**Steering the volume per atom of InAgSe2 (R-3m) with the share of Se replaced by Te**

The volume per atom of InAgSe2 (R-3m) should come to 25.6 Å³, within 0.2 Å³. The question is which share of Se replaced by Te achieves this, and LDA calculations in CP2K settle it. Runs were possible at a fixed set of values, namely 0, 16.7, 50, 83.3 and 100 %.

A first run at 16.7 % returns 22.0 Å³. That is too low. A single run does not show which way to go, so a second run follows at 83.3 %. It gives 25.0 Å³.

Following a straight line through the last two points leads to about 97 %. The nearest setting on offer is 100 %, and it yields 25.7 Å³. That is within the tolerance, so the search ends here.